## Which of the crystals that contain sulfur has the wanted transverse speed of sound

SevenNet-0 calculations in SevenNet are run one candidate at a time to find which of 11 crystals that contain sulfur has a transverse speed of sound of 1.20 km/s, within 0.05 km/s. The table lists the mean atomic mass of each candidate, which is already known.

```
candidate,mean atomic mass (u)
Mg4Se3S (P-43m),46
HfSnSO2 (P4/mmm),72
Mg4Zn4Se3S5 (R3m),47
Li2Ga2TeS3 (C2),47
Hg2SeS (P3m1),128
Ti3Pb2S2 (R-3m),89
Na2YS2F (Cmmm),36
CoS (rock salt),45
Be3HgSe2S2 (P3m1),56
Cd4Hg4SeS7 (Pm),97
ScGaAu2S4 (P-3m1),80
```

For crystals that contain sulfur, earlier results indicate that the transverse speed of sound is mostly lower where the mean atomic mass is higher, which informs the choice of candidate.

For the first candidate, Be3HgSe2S2, the result is 2.38 km/s.

Too high. Next comes Hg2SeS, whose mean atomic mass is higher at 128 u, and it gives 1.19 km/s.

At 1.19 km/s, Hg2SeS meets the target. In total, two runs were made.